It was to be determined at which biaxial strain in the (010) plane the band gap of Cd4SiGeO8 (P2/m) comes to 0.428 eV within 0.020 eV. Calculations were performed with CP2K at the rev-vdW-DF2 level. Calculations can be performed only at the following settings: 0, +0.8, +1.6 and +2.4 %.

A first calculation was made at 0 %, yielding 0.625 eV.

A value above the target was obtained in the first run, which used a setting at one end of the range. The search is therefore continued on the one remaining side, with +1.6 %. The result is 0.414 eV.

The tolerance is met, and the search is concluded with two runs in total.

By interpolation between the runs, exactly 0.428 eV would be reached at about +1.494 %.